At which pressure does the lattice parameter c of CoNi2Cu2 (R3m) reach 30.36 Å, within 0.04 Å? To answer this, we ran PET-OMat-S calculations in UPET 0.3.1. The available runs cover 0, 5, 10 and 15 GPa, and nothing in between or beyond.

Starting at 0 GPa, we get 30.89 Å. So far the result is too high. We know that pressure usually shortens the lattice parameters, so the search moves to 5 GPa. That run gives 30.61 Å. From the last two runs, a linear estimate gives roughly 9.5 GPa. The next run is at 10 GPa, the nearest available, and gives 30.36 Å. This is close enough to the target of 30.36 Å, and the search ends after three runs.